### Finding the pressure that gives MgAl2GeC (P3m1) a target mean nearest-neighbour distance

At which pressure does the mean nearest-neighbour distance of MgAl2GeC (P3m1) reach 2.276 Å, within 0.002 Å? This is answered here by calculations with PBE in VASP. For reference, the available settings are 0, 1.5, 3, 4.5 and 6 GPa, and no others.

The first run, at 4.5 GPa, gives 2.266 Å. The value so far is too low. Since pressure usually brings the atoms closer together, the next run moves to 1.5 GPa, which gives 2.285 Å. A linear estimate from the last two runs puts the target near 2.9 GPa. The closest setting that can be used is 3 GPa, and it gives 2.275 Å. With this, the target of 2.276 Å is reached within the tolerance, and no further runs are needed.